## Effect of biaxial strain in the (001) plane on the mean nearest-neighbour distance of B3AsN2 (I-4m2)

Target: a mean nearest-neighbour distance of 1.6965 Å for B3AsN2 (I-4m2), within 0.0010 Å. Setting varied: biaxial strain in the (001) plane. Method: GFN1-xTB in tblite. For this question, the choice is limited to -1.6, -0.8, 0, +0.8 and +1.6 %, since those are the only settings at which runs are possible.

Starting at 0 %, we obtain 1.7113 Å. The current value is too high, and stretching a crystal usually moves its atoms apart. This points to −0.8 % as the next setting. The run gives 1.7039 Å. A straight line through the last two runs reaches the target at about −1.60 %. The nearest available setting is −1.6 %, which gives 1.6966 Å. This is acceptably close to the target of 1.6965 Å, so the search is complete.